Using MACE with MACE-MPA-0, I searched for the biaxial strain in the (100) plane at which the volume per atom of TaNb3C2N2 (Pmm2) comes to 10.78 Å³, within 0.01 Å³. The runs are limited to the following settings: -2.25, -1.5, -0.75 and 0 %.

The first calculation, at 0 %, gives 11.07 Å³. Stretching a crystal usually gives it more volume. Given that the value is too high, −0.75 % is the sensible next setting, and it gives 10.97 Å³. The last two runs, joined by a straight line, hit the target at roughly −2.18 %. −2.25 % is the nearest setting I can use, and it gives 10.78 Å³. This one is inside the tolerance, and the search ends with three runs.